# Tuning the volume per atom of Ni2BrCl3 (C2/m) through the biaxial strain in the (001) plane

To find where the volume per atom of Ni2BrCl3 (C2/m) equals 21.313 Å³ within 0.040 Å³, we vary the biaxial strain in the (001) plane and calculate each setting with rev-vdW-DF2 in VASP 6.6.1. We compute this quantity only at 0, +1, +2 and +3 %.

Starting at +1 %, we obtain a value of 20.809 Å³. Because stretching a crystal usually gives it more volume and the present value is too low, we choose +3 % as the next setting. It gives 21.335 Å³. With 21.335 Å³ at +3 %, the result matches the target of 21.313 Å³, and the search takes two runs. By interpolation between the runs, the exact target of 21.313 Å³ corresponds to about +2.92 %.